### Finding the thickness of a film with (001) faces at which BaCl2 (Pnma) has the minimum direct gap we want

Here is the question. At which thickness of a film with (001) faces does the minimum direct gap of BaCl2 (Pnma) reach 5.789 eV, within 0.030 eV? We answer it with PBEsol+D3 calculations in PySCF 2.15.1. The geometries were fixed in advance. They had been relaxed with r2SCAN. Nothing between the listed points is computed. The available settings are 4.7, 9.4, 14 and 18.7 Å.

At 18.7 Å, the first run gives 5.177 eV. At the extreme setting used first, the computed value is too low. The remaining settings lie on a single side, and 9.4 Å is taken next. It gives 5.257 eV.

The trend is right. We just need more of it, so we run at 4.7 Å. That gives 5.792 eV. This is close enough to 5.789 eV. We are done, after three runs.